The aim is to find the biaxial strain in the (11-20) plane at which the mean nearest-neighbour distance of ZnTe (P6_422) comes to 2.678 Å, within 0.003 Å. Calculations with HSE06 in VASP 6.6.1 are used for this. Runs can be carried out at the following settings only: -3.6, -2.4, -1.2 and 0 %.

Starting at -3.6 %, the result is 2.645 Å.

The value obtained is too low. Physically, stretching a crystal usually moves its atoms apart. The search accordingly proceeds to -1.2 %, with a result of 2.678 Å.

This is within the tolerance, and the search ends here.